We want to find the biaxial strain in the (001) plane at which Ba2SrTi3O9 (Pm) has a strain normal to the plane of 1.21 %, within 0.30 %. The runs are done with PBE, using VASP. It is worth stating the constraint explicitly: the only settings available for runs are -1.6, -0.8, +0.8 and +1.6 %.

We begin at +0.8 % and obtain -1.20 %.

The value so far is too low. Since a crystal that is stretched in a plane usually gets thinner across it, the next setting should lie on the side this indicates, and so we take -0.8 %, which gives 1.41 %.

This result is within the tolerance, so the search is finished.

For exactly 1.21 %, interpolation between the runs gives a setting of about -0.677 %.